Among 11 crystals that contain molybdenum, one with a formation energy of -0.3079 eV/atom, within 0.0600 eV/atom, is wanted. Calculations with PBEsol in Quantum ESPRESSO treat one candidate at a time. The volume per atom of each candidate has been calculated before. The table that follows reports these results.

```
candidate   structure  volume per atom (Å³)
Li2ZrMoO4       P-6m2                  9.78
W3Mo5N8         P-6m2                  9.87
TiMoN           I-4m2                 11.68
Mo3Si           Pm-3n                 14.31
Zr3HfMo2N6      P-3m1                 11.25
Mo2N            P-31m                 11.94
ReW2Mo           Ama2                 15.46
Ti3Al2Mo3         R32                 15.37
CrMoO6           P4mm                 13.51
ZnMoN2       P6_3/mmc                  9.64
TiMo4N5          R-3m                  9.70
```

Earlier work on crystals that contain molybdenum shows a common tendency. Those with the larger volume per atom mostly also have the higher formation energy. The next candidate is chosen with this in mind. A first calculation for Mo3Si gives a formation energy of -0.3777 eV/atom. Too low a result points to a crystal with a larger volume per atom. The choice is Ti3Al2Mo3, with 15.37 Å³. It yields -0.2698 eV/atom. With this result the target is met within the tolerance. This crystal is the answer, and the search took two runs.